We want the biaxial strain in the (001) plane at which W3MoO12 (P4mm) has a strain normal to the plane of 2.08 %, give or take 0.20 %. The runs below use PBEsol in VASP 6.6.1. Only the following settings are available for the runs: -2, -1, +1 and +2 %.

I started at +2 %, which gives −1.48 %. The value so far is too low. Since a crystal that is stretched in a plane usually gets thinner across it, the next setting to try is −1 %, and that gives 0.97 %. Fitting a straight line to the last two runs suggests −2.4 %. The closest setting on offer is −2 %, and the result is 2.17 %. That is within the tolerance, so the search stops here.